The question here is at which share of P replaced by As the mean nearest-neighbour distance of VP (NiAs type) reaches 2.396 Å, within 0.004 Å. I answered it with PBEsol calculations in GPAW. The calculations can only be done at 0, 33.3, 50, 83.3 and 100 %.

The first run, at 33.3 %, gives 2.387 Å. So far the value is too low. A single run cannot show the direction. The next run is at 83.3 %. It gives 2.425 Å. The last two runs define a straight line. This line reaches the target at roughly 45 %. The run at the nearest setting, 50 %, gives 2.397 Å. This value is close enough to 2.396 Å. No further runs are needed.